Matching a specified minimum direct gap among crystals that contain phosphorus

The question is which of 16 crystals that contain phosphorus has a minimum direct gap equal to 2.45 eV to within 0.20 eV. Candidates are calculated one after another with HSE06, using VASP. The geometries are those obtained from an earlier relaxation with PBEsol. Each candidate is listed with its mean atomic mass, which does not need to be calculated.

\begin{tabular}{lrr}
\hline
candidate & structure & mean atomic mass (u) \\
\hline
BiPO4 & I4\_1/a & 50.7 \\
Sc2AlGa3PN5 & P3 & 35.6 \\
FeP2 & Pnnm & 39.3 \\
Al3SbP2 & I-4m2 & 44.1 \\
AlIn3P4 & P3m1 & 61.9 \\
GaIn2P3 & Imm2 & 65.4 \\
Al2BSbP2 & P3m1 & 41.4 \\
Ca4P2O & I4/mmm & 34.0 \\
Ga3SbP2 & Imm2 & 65.5 \\
AlGa2AsP2 & Cm & 50.5 \\
HgP2 & P6\_3/mmc & 87.5 \\
Al3SbAsP & Imm2 & 51.4 \\
B3P2N & P3m1 & 18.1 \\
BaLi2MgAsPO8 & P3 & 29.2 \\
KMgP & P4/nmm & 31.5 \\
In6As5P & P3m1 & 91.2 \\
\hline
\end{tabular}

Earlier results for crystals that contain phosphorus show that those with a higher mean atomic mass mostly have a smaller minimum direct gap. This guides the choice of candidates. Candidate 1: KMgP. Calculated minimum direct gap: 2.69 eV. Above target. Selecting a higher mean atomic mass: Sc2AlGa3PN5, mean atomic mass 35.6 u, result 3.45 eV. The result for Sc2AlGa3PN5 moved away from the target, contrary to the rule of thumb. Mean atomic mass therefore does not determine the outcome alone. The search continues. Since the value exceeds the target, the search moves to a higher mean atomic mass. AlGa2AsP2, at 50.5 u, gives 2.36 eV. The search is complete: the crystal sought has been identified after three runs.